We search 16 crystals of space group C2/m that contain nitrogen for an effective electron mass of 0.439 mₑ, within 0.020 mₑ, calculating one candidate at a time with PBEsol in the unnamed plane-wave code.

Earlier calculations tell us the minimum direct gap of all the candidates. Let us write them down.

```
candidate,minimum direct gap (eV)
Sc3In2N5,1.5
Sc4AlInN6,1.6
Si3Ge2SnN8,1.2
Sc6InN7,0.9
Y2C3N6,2.6
Sc3Al2GaN6,0.7
Sc2AlIn2N5,1.6
TaZn2N3,1.0
Sc4Ga3N7,1.0
Mg2ZnC3N6,3.2
YIn4N5,0.6
Sc4InN5,1.3
Sc4In3N7,0.9
ScInN2,1.4
YSc2In2N5,1.5
Sc4AlGaN6,1.5
```

Earlier results for crystals of space group C2/m that contain nitrogen show that those with a larger minimum direct gap mostly have a larger effective electron mass. We use that to pick which candidate to try.

Our first calculation, for YSc2In2N5, gives an effective electron mass of 0.479 mₑ. Since we're above the target, we try ScInN2, with its smaller minimum direct gap of 1.4 eV. It gives 0.442 mₑ. So this is the crystal we are looking for, and we stop after two runs.